We sought the share of Os replaced by Co at which the volume per atom of AlOs (CsCl type) reaches 12.964 Å³ within 0.100 Å³, using PBEsol calculations in VASP. Calculations are available only at the following settings: 0, 25, 50, 75 and 100 %.

The first run, at 50 %, gives 12.540 Å³.

The value falls short of the target. To establish the direction of change, a second calculation was performed at 25 %, yielding 13.033 Å³.

The result is within the tolerance, so no further runs were required.

Interpolation between the calculated points places the exact value of 12.964 Å³ near 28.5 %.